Adjusting the thickness of a film with (110) faces until MgO (rock salt) has the required band gap

Which thickness of a film with (110) faces puts the band gap of MgO (rock salt) at 2.17 eV, within 0.02 eV? Calculations with PBE in GPAW settle it. Relaxation was done separately, with PBEsol. Runs are only available at 4.5, 7.4, 10.4 and 13.4 Å.

I started at 10.4 Å and got 2.12 eV. Too low, but one run can't show which way to move. A second run at 4.5 Å: 1.34 eV. Wrong direction, so next is 13.4 Å on the other side: 2.18 eV. This is within the tolerance, and the search is done.